## Search among crystals that contain lithium for a wanted elastic constant C11

Calculations with SevenNet-l3i5 (SevenNet) were run on one candidate after the other to find which of 13 crystals that contain lithium has an elastic constant C11 of 150 GPa, with a tolerance of 6 GPa.

For reference, the table below lists the formation energy of all candidates, taken from earlier calculations.

```
candidate           formation energy (eV/atom)
LiAg2As (Heusler)                        -0.18
LiAlNi4Se8 (F-43m)                       -0.40
LiSmO2 (P6_3/mmc)                        -2.74
Li2TaNbSe6 (R3)                          -0.77
SrLiAl (P6_3/mmc)                        -0.06
LiTaNbAgO6 (R3)                          -2.21
Li2TaNbO6 (R3)                           -2.59
Li2TaNbS6 (R3)                           -0.94
NaLiTi4O6 (P-3m1)                        -2.50
LiMg (CsCl type)                         -0.06
LiAg2Bi (Heusler)                        -0.16
SrLi4CS (P-6m2)                          -0.18
K5LiSe3 (P-62m)                          -1.03
```

For crystals that contain lithium, earlier results indicate that the elastic constant C11 is mostly lower where the formation energy is higher. This relation was used to choose candidates. To begin, LiAlNi4Se8 is taken, giving an elastic constant C11 of 89 GPa. Below target. Next is K5LiSe3, chosen for its lower formation energy (-1.03 eV/atom), with the result 35 GPa. Contrary to the rule of thumb, the value for K5LiSe3 lies further from the target, which indicates that the formation energy alone does not decide the outcome. Since the value falls short, a candidate with a lower formation energy comes next. That is LiSmO2 (-2.74 eV/atom), which gives 168 GPa. Next, NaLiTi4O6 is chosen, since its formation energy of -2.50 eV/atom lies nearest to -2.51 eV/atom, where a straight line through the last two results meets the target. It gives 180 GPa. Against the expectation from the formation energy, NaLiTi4O6 moves the result away from the target, showing that other factors matter as well. As the value is above the target, LiTaNbAgO6 is chosen next for its higher formation energy of -2.21 eV/atom, and it gives 154 GPa. With 154 GPa, LiTaNbAgO6 meets the target after five runs.